We want the share of Al replaced by Ga at which the mean nearest-neighbour distance of LiAlO2 (P4_12_12) reaches 1.864 Å, within 0.003 Å. MACE-MPA-0 calculations in MACE answer this. We restrict the search to the settings we can compute, which are 0, 25, 50, 75 and 100 %.

Run one uses 50 % and yields 1.841 Å. The value is too low. One run does not show which way to go, so we try 75 %. It gives 1.863 Å. This meets the target of 1.864 Å. The search ends.